For Mg2ZnHgTe4 (R3m), the mean nearest-neighbour distance should reach 2.702 Å, within 0.001 Å. The thickness of a film with (11-20) faces needed is found with PET-MAD-S 1.6 in UPET. Calculations are available only at 4.6, 6.9, 9.1 and 11.4 Å.

The first result, at 11.4 Å, is 2.716 Å. At the first setting, which lies at one end of those available, the value is too high. It follows that the next candidate is 9.1 Å. This run gives 2.704 Å. The last step went the right way but not far enough, so the next run is at 6.9 Å. It gives 2.702 Å. The result is within the tolerance, and no further run is needed.